Aim: to find the biaxial strain in the (10-10) plane at which the volume per atom of TaNb3Ni8 (P3m1) reaches 12.396 Å³, within 0.010 Å³. Method: PBEsol calculations in VASP 6.6.1. The protocol allows calculations at -0.5, 0, +0.5 and +1 % and at no intermediate or further settings.

An initial run at 0 % returns 12.472 Å³. The current result is too high. It is known that stretching a crystal usually gives it more volume, so the search moves to -0.5 %, where the value is 12.401 Å³. The value is within the tolerance, which ends the search after two runs.